**Picking a crystal by its mean nearest-neighbour distance from crystals that contain lanthanum**

One of 13 crystals that contain lanthanum is wanted whose mean nearest-neighbour distance is 2.9457 Å within 0.0500 Å. The mean nearest-neighbour distance comes from PET-OMAD-S runs in UPET, one crystal per run.

The mean atomic mass of each candidate is already known:

\begin{tabular}{lrr}
\hline
candidate & structure & mean atomic mass (u) \\
\hline
LaC2 & I4/mmm & 54.31 \\
CsLaS2 & R-3m & 83.98 \\
La2WS6 & R-3 & 72.67 \\
LaS & rock salt & 85.48 \\
LaGa2Pd & Cmmm & 96.19 \\
LaAgSO & P4/nmm & 73.71 \\
LaGa2 & P6/mmm & 92.79 \\
SrCa2La & P4/mmm & 76.67 \\
LiLaSb2O7 & I-4m2 & 45.58 \\
LaSc3InN5 & Imm2 & 45.86 \\
LaCuSb2 & P4/nmm & 111.49 \\
LaAlSi & I4\_1md & 64.66 \\
Cs3LaBr6 & Fm-3m & 101.71 \\
\hline
\end{tabular}

Among crystals that contain lanthanum, a higher mean atomic mass has mostly gone with a larger mean nearest-neighbour distance in earlier results, and the search uses this.

First run: LaSc3InN5, giving 2.2393 Å. The value falls short of the target, so the next candidate has a higher mean atomic mass. LaAgSO, at 73.71 u, gives 2.4916 Å. Too low, so next comes a crystal with a higher mean atomic mass: LaGa2, at 92.79 u. It gives 2.7424 Å. Linear estimate: mean atomic mass ≈ 108.26 u. Closest remaining candidate: LaCuSb2, at 111.49 u. Result: 2.9098 Å. This crystal matches the target value 2.9457 Å, so the search stops after four runs.